### Share of Al replaced by In and the band gap of Al4Sb3As (P-43m)

The aim was to find the share of Al replaced by In that brings the band gap of Al4Sb3As (P-43m) to 0.48 eV, within 0.09 eV. I calculated it with HSE06 in the unnamed plane-wave code. Before the calculations, the crystal structures had been relaxed with PBEsol. Only the settings 0, 25, 50, 75 and 100 % are open to calculation here.

The first run, at 0 %, gives 1.41 eV.

My first run used a setting at one end of the range, and its value came out too high. That leaves only the settings on one side, so I ran 25 % next. It gives 1.15 eV.

The linear estimate from the last two runs is about 89 %. I used 100 %, the nearest setting available, and it gives 0.23 eV.

Drawing a straight line through the last two points puts the target at about 80 %. At 75 %, the closest available setting, the result is 0.66 eV.

The target of 0.48 eV lies between the results for 75 % and 100 %, two neighbouring settings, but neither result is within the tolerance. The closer of the two is 75 %, with 0.66 eV. A straight line between the two results reaches 0.48 eV at about 85 %.